**Screening crystals that contain sodium for a target effective electron mass**

Target effective electron mass 0.53 mₑ, tolerance 0.01 mₑ, among 8 crystals that contain sodium. Calculations one candidate at a time, EV93 in VASP. Structures: relaxed with PBEsol before these calculations. Band gap of each candidate, from earlier calculations:

```
candidate             band gap (eV)
NaAlSe2 (I-42d)                 3.3
Na2GaH4ClO4 (P4/nmm)            4.9
NaAl2AgSe4 (I-4)                2.3
Na3Al2AgB2S8 (C2)               3.0
NaAl2Ag3B2S8 (C2)               2.8
NaMg2AlSe4 (I-42m)              3.3
Na2ScH4ClO4 (P4/nmm)            5.3
Na2InH4ClO4 (P4/nmm)            4.0
```

Among crystals that contain sodium, those with a larger band gap have mostly had a larger effective electron mass in earlier results. The choice follows this trend.

The first candidate, NaMg2AlSe4, gives 0.25 mₑ. Since the value is below the target, Na2ScH4ClO4 follows, with its larger band gap of 5.3 eV. It gives 0.53 mₑ. The target was 0.53 mₑ, and this crystal meets it. Search stopped after two runs.